Target: a bulk modulus of 51.74 GPa within 8.00 GPa, among 11 crystals of space group Amm2. Each candidate was calculated individually with PET-OMat-S using UPET. For each candidate, the volume per atom is available from earlier calculations and is given in the following table.

\begin{tabular}{lr}
\hline
candidate & volume per atom (Å³) \\
\hline
Co5RuW2 & 12.057 \\
Co7Cu3 & 11.116 \\
Sc2ZrHf5N2 & 18.639 \\
Al3CoCuRu & 12.823 \\
Al3GaSb3As & 28.604 \\
MnCd3S4 & 25.036 \\
Ni5IrWMo & 12.429 \\
MnFe2Co3P3 & 11.032 \\
IrWO5 & 13.617 \\
Th3Co3SnPb2 & 21.980 \\
CuAg11Sn4 & 19.081 \\
\hline
\end{tabular}

Within crystals of space group Amm2, earlier results link a larger volume per atom to a lower bulk modulus in most cases. The candidates were chosen on this basis.

The search starts with Ni5IrWMo, which gives 245.15 GPa.

The result is too high. The next candidate, Al3GaSb3As, has a larger volume per atom (28.604 Å³) and gives 50.74 GPa.

This crystal is the one sought, and the search ends after two runs.